Screening crystals of the Cu3Au type for a given longitudinal speed of sound

Which of 13 crystals of the Cu3Au type has a longitudinal speed of sound of 4.7 km/s, within 0.1 km/s? To answer this, I calculated the longitudinal speed of sound of one candidate after another with PBEsol in VASP.

Each candidate's mean atomic mass is known in advance, as shown in the table below.

```
candidate  mean atomic mass (u)
TaRu3                    121.04
SnPb3                    185.08
AgPd3                    106.78
PdIr3                    170.77
Ni3Ge                     62.18
Mg3Hg                     68.38
Rh3Ru                    102.45
TiPt3                    158.28
Ti3Al                     42.65
AgRh3                    104.15
Cu3Ag                     74.63
CdAu3                    175.83
GaNi3                     61.45
```

I picked the next candidate using a trend seen in earlier results for crystals of the Cu3Au type, where those with a higher mean atomic mass mostly have a lower longitudinal speed of sound. The longitudinal speed of sound of GaNi3, the first candidate, is 5.9 km/s. To bring the result down, I turned to AgPd3, which has a higher mean atomic mass of 106.78 u. Its result is 4.7 km/s. With this result, the crystal meets the target value 4.7 km/s, and no further candidates were needed.